Goal of this search: a density of 3.14 g/cm³ for Al6C3N2 (R-3m), with a tolerance of 0.01 g/cm³. The setting varied is pressure. Calculations use PBEsol in VASP. We may pick from 0, 3, 6 and 12 GPa. No other setting can be run.

The search begins at 0 GPa, with a result of 3.04 g/cm³.

Our value is too low. Because pressure raises the density, the search moves toward 3 GPa. That run gives 3.09 g/cm³.

A straight line through the last two runs reaches the target near 6.0 GPa. The closest available setting is 6 GPa. It gives 3.14 g/cm³.

The result matches 3.14 g/cm³ within the tolerance. We stop here.